## Identifying a crystal with a required defect formation energy among selenium vacancies

We sought, among 10 selenium vacancies, a crystal with a defect formation energy of 3.455 eV, within 0.060 eV. The defect formation energy was calculated for one candidate at a time with rVV10 in the unnamed code. The maximum shift of a host atom of each candidate, as known from earlier calculations, is listed in the table below.

```
candidate    crystal structure                                                defect  max. shift of a host atom (Å)
ZrTaSn2Se8                P2/m  Se vacancy (next to 2 Sn and 1 Ta), cell of 35 atoms                           0.50
WMoTe2Se2                P-6m2                          Se vacancy, cell of 23 atoms                           0.08
GeSb2Se4                   R3m            Se vacancy (site 2 of 4), cell of 27 atoms                           0.14
GeSb2Te2Se2                  –    Se vacancy (next to 3 Sb), sheet, cell of 27 atoms                           0.19
MnBi2Te2Se2                 Cm           Se vacancy (next to 3 Bi), cell of 27 atoms                           0.25
P8TeSe3                   P3m1            Se vacancy (site 1 of 3), cell of 47 atoms                           1.08
TaWSe2S2                  P3m1           Se vacancy (next to 3 Ta), cell of 23 atoms                           0.41
WSe2                  P6_3/mmc                          Se vacancy, cell of 23 atoms                           0.11
Ge4TeSe2S                   Pm            Se vacancy (site 2 of 2), cell of 31 atoms                           0.49
GeBiSb3Se7                P3m1            Se vacancy (site 5 of 7), cell of 35 atoms                           0.38
```

The choice of the next candidate draws on earlier results for selenium vacancies, in which a larger maximum shift of a host atom was mostly accompanied by a lower defect formation energy.

1. We began with the Se vacancy in P8TeSe3, obtaining a defect formation energy of 0.216 eV.
2. The value lies below the target. The next candidate, the Se vacancy in WMoTe2Se2, has a smaller maximum shift of a host atom of 0.08 Å and yields 3.418 eV.

This crystal meets the requirement, and no further candidates were examined.